# Finding a crystal with a given degree of spin polarisation near the Fermi level among crystals of space group R3

Using PBEsol in GPAW 26.7.0, we calculate the degree of spin polarisation near the Fermi level of 11 crystals of space group R3 one at a time until we find one that reaches 51.3 % within 2.0 %.

From earlier calculations we already know the mean nearest-neighbour distance of each candidate, as listed in the following table.

| candidate | mean nearest-neighbour distance (Å) |
|---|---|
| MnFe2BiO6 | 1.97 |
| MnCo3Sn3Pb | 2.59 |
| TiFe3O6 | 1.93 |
| MnCo3Ge3Pb | 2.39 |
| Al2RuBiO6 | 1.94 |
| MnCo3Si3Pb | 2.32 |
| Fe3SO6 | 1.76 |
| GaCo4Ge3 | 2.36 |
| TiAl3O6 | 1.89 |
| Cr3FeSi4 | 2.29 |
| VAl2BiO6 | 1.94 |

Among crystals of space group R3, a larger mean nearest-neighbour distance has mostly gone together with a lower degree of spin polarisation near the Fermi level in earlier results. We use this trend to decide which candidate to try next.

1. For the first candidate, Fe3SO6, the degree of spin polarisation near the Fermi level comes to 74.6 %.
2. This is too high, so a crystal with a larger mean nearest-neighbour distance is chosen next: MnFe2BiO6, with a mean nearest-neighbour distance of 1.97 Å. It gives 91.0 %.
3. The rule of thumb fails for MnFe2BiO6, whose result lies further from the target, and this reminds us that the mean nearest-neighbour distance is not the only influence. We carry on with the search. As the last result is too high, we pick GaCo4Ge3, whose mean nearest-neighbour distance of 2.36 Å is larger, and find 51.6 %.

The search ends with GaCo4Ge3, whose value of 51.6 % meets the target after three runs.